Screening crystals of space group P3m1 that contain selenium by lattice parameter a

Among 12 crystals of space group P3m1 that contain selenium, we want the one that reaches a lattice parameter a of 4.2368 Å, within 0.0100 Å. We compute the lattice parameter a with HSE06 in VASP, one crystal after another. Here is the mean atomic mass for all the candidates, known before we begin:

| candidate | mean atomic mass (u) |
|---|---|
| Cd2SeS | 84.0 |
| MgSnPbSe3 | 97.9 |
| ZnCdPbSe3 | 103.7 |
| ZnHgSeS | 94.3 |
| Cd3Se2S | 87.9 |
| Mg5HgSe2S4 | 50.7 |
| ZnCdSe2 | 83.9 |
| CdHgSeS | 106.0 |
| ZnHgPbSe3 | 118.3 |
| Zn5HgSe2S4 | 67.8 |
| ZnBePbSe3 | 86.4 |
| Cd5HgSe2S4 | 87.4 |

For crystals of space group P3m1 that contain selenium, earlier results tell us something useful: when the mean atomic mass is higher, the lattice parameter a is mostly larger too. So we let the mean atomic mass steer the search.

1. We try ZnBePbSe3 first and find 3.9278 Å.
2. The result is below the target, so we go for a higher mean atomic mass. With ZnHgPbSe3, at 118.3 u, we get 4.2581 Å.
3. Too high. We move to a lower mean atomic mass and take CdHgSeS, whose mean atomic mass is 106.0 u. It gives 4.2717 Å.
4. That goes against the rule of thumb: CdHgSeS takes us away from the target. Clearly mean atomic mass isn't the whole story, so we continue. Since we're above the target, we try ZnCdPbSe3, with its lower mean atomic mass of 103.7 u. It gives 4.2435 Å.

That is the one we want, so we stop the search after four runs.